Among 9 crystals of space group I4/mmm that contain oxygen, one with a minimum direct gap of 1.1 eV, within 0.1 eV, was sought. Candidates were calculated one after another with PBEsol, using the unnamed plane-wave code. Below, each candidate is listed with its volume per atom, taken from earlier calculations.

```
candidate     volume per atom (Å³)
Na2La2Ti3O10                12.266
Zr2Pb3O7                    14.931
Ba2Zn3As2O2                 18.563
Ba8P4H2O                    28.544
Hf2Pb3O7                    14.742
Ti2Pb3O7                    13.108
Ca4As2O                     22.075
Ca4Sb2O                     24.800
Cd2SiO4                     10.422
```

For crystals of space group I4/mmm that contain oxygen, earlier results indicated that the minimum direct gap was mostly smaller where the volume per atom was larger. This rule guided the search.

The first candidate was Na2La2Ti3O10, whose minimum direct gap came out as 2.2 eV. Too high. The search moved to a larger volume per atom and chose Ca4As2O, at 22.075 Å³, which gave 1.3 eV. From the last two results, a straight line gave a volume per atom of about 24.255 Å³ for the target. Ca4Sb2O, at 24.800 Å³, was the nearest remaining crystal and gave 1.1 eV. As this crystal met the target of 1.1 eV, it was taken as the result of the search.